I ask which of 9 crystals that contain phosphorus has a maximum zone-centre phonon frequency without LO shift of 475.37 cm⁻¹, within 6.00 cm⁻¹, and calculate the maximum zone-centre phonon frequency without LO shift for one candidate at a time with LDA in CP2K 2026.2.

Earlier calculations give the following values of bulk modulus for the candidates.

| candidate | bulk modulus (GPa) |
|---|---|
| In2SbP (R-3m) | 70.37 |
| Al2AsP (P-4m2) | 81.41 |
| Al3P2N (I-4m2) | 110.86 |
| Al2TlP3 (I-4m2) | 78.67 |
| AlIn2AsP2 (I-4m2) | 72.37 |
| ZnP4 (P2_1/c) | 73.46 |
| AlB3P2N2 (P-6m2) | 78.69 |
| Ga2PBr (R3m) | 30.35 |
| AlIn4AsP4 (Imm2) | 71.67 |

In earlier results for crystals that contain phosphorus, crystals with a higher bulk modulus mostly had a higher maximum zone-centre phonon frequency without LO shift. I rely on this when picking the next candidate.

Beginning with AlB3P2N2, I get 1169.93 cm⁻¹. To bring the value down I take Ga2PBr, whose bulk modulus of 30.35 GPa is lower. It yields 396.78 cm⁻¹. Too low. I therefore pick In2SbP, whose bulk modulus is higher at 70.37 GPa, and obtain 188.25 cm⁻¹. With In2SbP the value moved the wrong way, which shows that bulk modulus is not the only factor. I carry on. To bring the value up I take ZnP4, whose bulk modulus of 73.46 GPa is higher. It yields 478.36 cm⁻¹. With this result the crystal matches the target, and I stop.